# A search of crystals of space group P-4m2 that contain antimony for a chosen effective hole mass

An effective hole mass of 1.13 mₑ, within 0.03 mₑ, is sought among 10 crystals of space group P-4m2 that contain antimony. The effective hole mass of each candidate is obtained separately from an r2SCAN calculation in VASP.

The following table gives, for each candidate, the band gap obtained in earlier calculations.

```
candidate      band gap (eV)
ZrTiCo2Sb2             1.115
AlGaIn2Sb2As2          0.355
LuYNi2Sb2              0.326
Ta2Fe2BiSb             1.062
AlInSbP                0.534
Al2GaInSb4             0.784
Al2SbAs                1.051
KIn3Sb2Te2             0.425
InAlSb2                0.928
Al2SbP                 0.934
```

Within crystals of space group P-4m2 that contain antimony, previous results suggest that a larger band gap usually comes with a larger effective hole mass, so the band gap serves as a guide.

1. The crystal KIn3Sb2Te2 comes first, and its effective hole mass turns out to be 0.51 mₑ.
2. The value is too low, which points to a larger band gap. The next choice, InAlSb2 at 0.928 eV, yields 0.12 mₑ.
3. The result for InAlSb2 moved away from the target, against the rule of thumb, so the band gap is clearly not all that counts. The search continues nonetheless. As the result is too low, the search moves to a larger band gap and takes ZrTiCo2Sb2 (1.115 eV), which comes out at 1.13 mₑ.

The result lies within the allowed deviation from the target, and this crystal ends the search.